**Which strain along [001] under uniaxial stress gives VCoSi (half-Heusler) the wanted volume per atom**

The question was at which strain along [001] under uniaxial stress the volume per atom of VCoSi (half-Heusler) reached 13.020 Å³, within 0.008 Å³. We answered it with PET-OMat-S+D3(BJ) calculations in UPET. The answer had to come from runs at 0, +1, +2 and +3 %. Those were the only settings allowed.

A first run at 0 % came out at 12.854 Å³. The current value was too low. The next step followed from the fact that stretching a crystal usually gives it more volume. We chose +1 %. It gave 12.906 Å³. From the last two runs, a straight line gave about +3.2 %. We took +3 %, the closest available. It gave 13.016 Å³. The result was close enough to the target of 13.020 Å³. The search ended after three runs.